Which biaxial strain in the (001) plane gives HfO2 (P2_1/c) a mean nearest-neighbour distance of 2.10 Å within 0.01 Å? Calculations with PBEsol in VASP answer this. Only -1.2, 0, +1.2 and +2.4 % can be used as settings for the runs.

Starting from 0 % gives 2.07 Å. The value so far is too low. Since stretching a crystal usually moves its atoms apart, the next run uses +1.2 %, which gives 2.08 Å.

The change was in the right direction but too small, so the next run is at +2.4 %. It gives 2.10 Å. This is within the tolerance, so the search ends after three runs.